To find the thickness of a film with (11-20) faces at which NiPt (R-3m) has a surface energy of 2.13 J/m² (within 0.01 J/m²), I did a series of PET-OMat-S runs with UPET. The set-up only allows runs at 4, 5.4, 6.7 and 8 Å, so I can't check any intermediate values.

At 6.7 Å, the starting point, the result was 2.26 J/m².

That is above the target. To see which way the value moves, a second run was needed, and at 4 Å it gave 2.13 J/m². That falls within the tolerance, so no further runs were needed.